The strain along [0001] under uniaxial stress is varied until the mean nearest-neighbour distance of CuAg (R-3m) comes to 2.703 Å, within 0.002 Å. The runs use MEAM in LAMMPS. The search is limited to the settings -1.5, -0.75, 0, +0.75 and +1.5 %, since runs are possible there and nowhere else.

Starting at 0 %, the calculation gives 2.684 Å.

The current result is too low, and stretching a crystal usually moves its atoms apart. The search therefore continues with +0.75 %, which gives 2.694 Å.

A straight line through the last two points crosses the target at about +1.43 %. Of the available settings, +1.5 % is nearest. It gives 2.704 Å.

That meets the target within the tolerance, so the search finishes with three runs.